Among 11 crystals of two elements, we seek one whose volume per atom is 17.5 Å³, to within 0.5 Å³. Each candidate is calculated in turn with PBE, using the unnamed code. The mean atomic mass of each candidate is already known and is listed below.

```
candidate,structure,mean atomic mass (u)
W3I,P6_3/mmc,169.6
BeH2,P2_1,3.7
SrRe,CsCl type,136.9
BeS3,Pm-3n,26.3
TaSi2,R-3m,79.0
ZrS2,P6/mmm,51.8
Ni2Cu,P-3m1,60.3
Si6Sn,P6/m,41.0
RuS2,Pa-3,55.1
SiO2,I-42m,20.0
KBr,rock salt,59.5
```

Among crystals of two elements, a higher mean atomic mass has mostly gone together with a larger volume per atom in earlier results. We use this tendency to choose among the candidates.

1. The first candidate is W3I. Its volume per atom comes out as 22.4 Å³.
2. Too high a value calls for a lower mean atomic mass. The next candidate is SrRe, at 136.9 u, and it yields 24.1 Å³.
3. Contrary to the guide, the value for SrRe departs from the target. The mean atomic mass does not account for everything, and the search is continued. Since the value is too high, the next candidate should have a lower mean atomic mass. We choose TaSi2 (79.0 u), which gives 17.5 Å³.

This crystal is therefore the one sought, and the search ends here.